Using GPAW at the PBE level, we searched for the thickness of a film with (100) faces giving VWSi4 (C2/m) a density of states near the Fermi level of 0.57 states/eV per atom, within 0.02 states/eV per atom. Only 3.9, 7.9, 11.8 and 15.7 Å can be used as settings for the runs.

Starting at 3.9 Å, we obtain 1.20 states/eV per atom. Starting from an extreme setting gave a value above the target. That leaves only the settings on one side, and 7.9 Å comes next, at 0.77 states/eV per atom.

The change was in the right direction but too small, so the next run is at 11.8 Å, giving 0.64 states/eV per atom. The result moved towards the target without reaching it. Going further, to 15.7 Å, gives 0.58 states/eV per atom. That falls within the tolerance, which ends the search after four runs.